Finding the share of S replaced by O at which BeS (zinc blende) has a given refractive index

Exercise: at which share of S replaced by O does the refractive index of BeS (zinc blende) reach 1.759, within 0.030? We answer this with calculations using AM05 in VASP. The allowed settings are 0, 25, 75 and 100 %. We cannot run a calculation at any other setting.

Start with 25 %. The calculation returns 2.287. This is too high. One run does not show which way to go. So a second run is made at 0 %. It gives 2.313. We moved away from the target. We turn around and try 75 %. The result is 1.980. The value moved toward the target but did not reach it. So we continue to 100 %. It gives 1.768. That is within the tolerance, and no further run is needed.

All runs so far are collected in the following table, in order.

```
share replaced (%)  long-wavelength refractive index
25                                             2.287
0                                              2.313
75                                             1.980
100                                            1.768
```